# Candidate crystals that contain titanium for a prescribed formation energy

Which of 15 crystals that contain titanium has a formation energy of −0.64 eV/atom, within 0.10 eV/atom? Calculations with PBEsol in GPAW are run for one candidate at a time.

The starting point is the volume per atom of each candidate, taken from earlier calculations. The table lists them.

```
candidate    structure  volume per atom (Å³)
TiAl2W          I4/mmm                 15.25
Ti2RuMo         P4/mmm                 14.70
Ti3WSi2Ge2          Pm                 15.06
Ti3Ru7W3           R3m                 14.75
Ti3VO8            C222                 11.21
LiTiFePt         F-43m                 12.88
Zr3Ti3Al2Ni       Amm2                 17.76
Ti2GeO            Cmmm                 14.05
Ti2AlCu           Pmmm                 14.74
Ti5Ir3          P4/mmm                 14.83
ZrTiO4           P-4m2                 10.37
TiIrSi2         Pmc2_1                 13.97
HfTiCN             R3m                 10.81
Ti2V2SiGe3        Fmm2                 14.59
TiAl2         fluorite                 19.40
```

For crystals that contain titanium, those with a larger volume per atom have mostly shown a higher formation energy in earlier results. The choice of the next candidate follows this pattern.

The search starts with Ti2AlCu, which gives −0.24 eV/atom. The value exceeds the target, so the search moves to a smaller volume per atom. The next candidate, TiIrSi2, has 13.97 Å³. It yields −0.58 eV/atom. With this result the sought crystal is found. The search is complete.